The task is to find which of 12 crystals of space group P3m1 reaches a longitudinal speed of sound of 4.6 km/s ±0.1 km/s. Candidates are run one by one with PET-OMAD-S in UPET. The mean nearest-neighbour distance of every candidate is already known from previous calculations:

| candidate | mean nearest-neighbour distance (Å) |
|---|---|
| HgPd5 | 2.75 |
| NbMo2CN2 | 2.16 |
| In6Sb2AsP3 | 2.61 |
| ZrNbCN | 2.23 |
| In3Sb2As | 2.73 |
| Al2BSb2As | 2.36 |
| AlGa3SbAs3 | 2.48 |
| Ga3In3As2N4 | 2.17 |
| Al3AsP2 | 2.38 |
| In2AsP | 2.57 |
| Si7Ge5 | 2.38 |
| Ge9Sn4C3 | 2.24 |

The choice uses a trend from earlier results for crystals of space group P3m1: where the mean nearest-neighbour distance is larger, the longitudinal speed of sound is mostly lower.

First up: In2AsP, giving 4.3 km/s. Too low. A smaller mean nearest-neighbour distance should help, so the next candidate is AlGa3SbAs3, with a mean nearest-neighbour distance of 2.48 Å. It gives 4.5 km/s. So this one matches 4.6 km/s, and the search ends here.